Objective: identify which of 12 films with (11-20) faces has a surface energy of 2.25 J/m², within 0.07 J/m². The surface energy is calculated with PBEsol in VASP, one candidate at a time.

Known mean nearest-neighbour distances of the candidates, from earlier calculations, are as follows.

| candidate | crystal structure | film | mean nearest-neighbour distance (Å) |
|---|---|---|---|
| In3SbAs2(11-20) | P3m1 | 8.8 Å | 2.656 |
| ZnCdHgS3(11-20) | P3m1 | 8.0 Å | 2.381 |
| MgCdTe2(11-20) | R3m | 11.4 Å | 2.761 |
| In3AsPN(11-20) | P3m1 | 6.0 Å | 2.340 |
| InCuAg2(11-20) | P3m1 | 8.9 Å | 2.609 |
| LiSbTe2(11-20) | R-3m | 6.4 Å | 2.919 |
| AlGa3As2P2(11-20) | R3m | 3.9 Å | 2.332 |
| Nb2CS(11-20) | P6_3/mmc | 6.5 Å | 2.225 |
| Ga3AlN4(11-20) | P3m1 | 4.7 Å | 1.856 |
| In2SbAs(11-20) | R3m | 4.4 Å | 2.647 |
| AlInP2(11-20) | P3m1 | 8.0 Å | 2.384 |
| ZrAs(11-20) | P6_3/mmc | 9.5 Å | 2.614 |

Guide for films with (11-20) faces: a larger mean nearest-neighbour distance mostly means a lower surface energy, according to earlier results. Candidate 1: In2SbAs(11-20). Result: 0.39 J/m². Since the value falls short of the target, Nb2CS(11-20) is chosen next for its smaller mean nearest-neighbour distance of 2.225 Å. Result: 2.23 J/m². This crystal is the one sought. The search is complete.